We search for the pressure that brings the elastic constant C12 of BaF2 (fluorite) to 65.20 GPa within 3.00 GPa, using PBEsol in VASP. Runs are available at 0, 4, 8 and 12 GPa and at no other setting.

A first calculation at 12 GPa gives 101.36 GPa.
With the first run at an end setting already too high, the search continues in the one direction left open. It tries 4 GPa and obtains 64.82 GPa.
With this the search reaches 65.20 GPa within the tolerance and stops.
An interpolation between the runs places exactly 65.20 GPa at about 4.08 GPa.